We want to find, among 14 films that contain tin, a crystal with an ionisation energy of 8.1 eV, allowing 0.2 eV either way. The ionisation energy is calculated one candidate after another with HSE03 in VASP. We start from structures that had already been relaxed with PBEsol. We start from what earlier calculations have already established, namely the band gap of each candidate, given in the table that follows.

```
candidate,crystal structure,film,band gap (eV)
TiSnS4(110),Imma,10.0 Å,1.488
Sn2SeS(110),–,"8 Å, S at the surface",1.006
TiSnO4(100),I-4m2,7.7 Å,3.999
SnO2(001),Pa-3,10.2 Å,1.723
MgTi2SnO6(0001),–,"9 Å, Sn at the surface",3.770
Si3Ge2Sn(11-20),P3m1,"8.1 Å, H-capped",1.620
Ge2SnSe2S(11-20),P3m1,4.0 Å,1.422
Si3SnH(100),–,"13 Å, H-capped, H at the surface",1.303
Cu2SnS3(010),Cc,17.1 Å,0.651
Si3SnCl(100),–,"13 Å, H-capped, Cl at the surface",1.206
ZnSnSb2(110),I-42d,8.9 Å,0.383
SnSe(110),rock salt,12.6 Å,0.596
GeSnO4(010),P2_1/c,7.0 Å,3.053
SnSiO4(100),P-42_1m,8.9 Å,3.443
```

Among films that contain tin, earlier results show that a larger band gap mostly goes with a higher ionisation energy. This trend helps us decide which candidate to try next.

The first candidate is MgTi2SnO6(0001), and its ionisation energy comes out as 6.4 eV. We are below the target and therefore move to a larger band gap. For TiSnO4(100), at 3.999 eV, we find 8.0 eV. This is the crystal we were looking for, and it took two runs to find it.